## HfTa4C5 (Immm): setting uniaxial stress by strain along [001] under uniaxial stress

HfTa4C5 (Immm): the strain along [001] under uniaxial stress that gives a uniaxial stress of -4.0 GPa within 0.6 GPa is sought. Each run uses MACE-MPA-0 in MACE 0.3.16. The available settings are -1, -0.5, +0.5 and +1 %, and no others can be run.

At +1 % the result is 5.3 GPa. Current result: too high. Because more stretching needs more tensile stress, +0.5 % is the setting to try next. The run gives 2.7 GPa.

Drawing a line through the last two results gives about -0.79 %. At -1 % the result is -5.5 GPa. The last two runs put the target at about -0.73 % on a straight line. The closest setting, -0.5 %, gives -2.7 GPa. No setting meets the target. -1 % and -0.5 % are neighbours, and -4.0 GPa lies between their results, but neither result is within tolerance. The closest is -0.5 % at -2.7 GPa. A straight line between the two results reaches -4.0 GPa at about -0.73 %.